Target for Mg3Sb2 (P-3m1): an in-plane stress of 0.28 GPa, within 0.06 GPa. I vary the biaxial strain in the (11-20) plane and calculate each setting with PET-OMat-S in UPET. Runs are possible at -1, -0.5, +0.5 and +1 % only, so I have to work with those points.

The first setting I try is +1 %. Result: 0.60 GPa. More stretching needs more tensile stress. With the current value too high, that points me to +0.5 %, and the run there gives 0.29 GPa. That is within the tolerance, so I stop here after two runs.